**Screening crystals of space group F-43m by formation energy**

Among 11 crystals of space group F-43m, the aim is one with a formation energy of -2.477 eV/atom, within 0.100 eV/atom. Candidates are calculated one after another with LDA in Quantum ESPRESSO 7.5.

Earlier calculations already give the mean nearest-neighbour distance of every candidate. They are listed below.

| candidate | mean nearest-neighbour distance (Å) |
|---|---|
| YInAu4 | 2.8835 |
| YInAg4 | 2.8622 |
| ZnCdNi4O8 | 1.9319 |
| LiAgPtSn | 2.7380 |
| NaLiZn3Te4 | 2.6353 |
| Ti2MnO4 | 1.9615 |
| BaNaZrTaO6 | 2.1538 |
| YInCu4 | 2.6230 |
| BaNaZrBiO6 | 2.2245 |
| NaZrNbPbO6 | 2.1492 |
| ZrZnIr4 | 2.6943 |

In earlier results for crystals of space group F-43m, the formation energy was mostly higher where the mean nearest-neighbour distance was larger. I took this as the guide for the search.

1. The first candidate is Ti2MnO4, with a formation energy of -2.763 eV/atom.
2. The value is too low, so a larger mean nearest-neighbour distance is needed. NaZrNbPbO6, at 2.1492 Å, gives -2.782 eV/atom.
3. Contrary to expectation from mean nearest-neighbour distance, the result for NaZrNbPbO6 lies further from the target. The search continues with another candidate. Since the value is too low, the next choice is BaNaZrBiO6, whose mean nearest-neighbour distance is larger at 2.2245 Å. The result is -2.485 eV/atom.

This crystal is the one being sought, so the search ends after three runs.